The task is to find the biaxial strain in the (100) plane that brings the density of TaNb2Ru9 (Cmmm) to 12.25 g/cm³ within 0.02 g/cm³. To this end, calculations were performed with PBEsol in VASP. It should be noted that results can be obtained only at -0.8, 0, +0.8 and +1.6 %.

The initial run was made at 0 % and produced 12.36 g/cm³. Because stretching a crystal usually lowers its density, a value that is too high indicates which side of the range to pursue. The run at +0.8 % was chosen on that basis and yields 12.24 g/cm³. The tolerance is met, and the search is accordingly closed. If the runs are interpolated, 12.25 g/cm³ exactly is expected at approximately +0.733 %.